This search looks among 11 crystals that contain lanthanum for a density of states near the Fermi level of 0.319 states/eV per atom within 0.020 states/eV per atom. Each candidate is calculated in turn with LDA in VASP. Before these calculations, all structures were relaxed with PBEsol.

Below, each candidate is listed with its known mean atomic mass.

| candidate | mean atomic mass (u) |
|---|---|
| LaFePO (P4/nmm) | 60 |
| LaNi2SiGe (I4mm) | 71 |
| LaTaGe2O6 (P4/mmm) | 56 |
| LaCrGe3 (P6_3/mmc) | 82 |
| LiLaIn6 (P4/mmm) | 104 |
| LaMg2Ni (Cmcm) | 62 |
| La2CrO4 (I4/mmm) | 56 |
| LaCeMg2 (Heusler) | 82 |
| CsLaSi4 (Pmmm) | 64 |
| LaFeSi (P4/nmm) | 74 |
| LaTiGa4 (P6/mmm) | 78 |

For crystals that contain lanthanum, earlier results indicate that density of states near the Fermi level is mostly higher where mean atomic mass is higher. The search uses this to pick candidates.

For the first candidate, LaFeSi, the density of states near the Fermi level comes out at 0.896 states/eV per atom.

Since the result is too high, CsLaSi4 is chosen next for its lower mean atomic mass of 64 u, and it gives 0.320 states/eV per atom.

Here the result is within the tolerance around the target 0.319 states/eV per atom, so this is the crystal sought.